# Finding the biaxial strain in the (0001) plane that gives GaS (P6_3/mmc) the wanted mean nearest-neighbour distance

We looked for the biaxial strain in the (0001) plane at which the mean nearest-neighbour distance of GaS (P6_3/mmc) comes to 2.333 Å, give or take 0.001 Å. All runs were done with PBE+D3(BJ) in VASP 6.6.1. We only have calculations at -2.25, -1.5, -0.75 and 0 %, so those are the settings to choose from.

Starting at 0 %, we get 2.340 Å.

So far the result is too high. We know that stretching a crystal usually moves its atoms apart, so the search moves to -1.5 %. That run gives 2.325 Å.

Drawing a straight line through the last two results puts the target near -0.70 %. The nearest setting we can use is -0.75 %, with a result of 2.333 Å.

That meets the target: at -0.75 % the value is 2.333 Å, after three runs.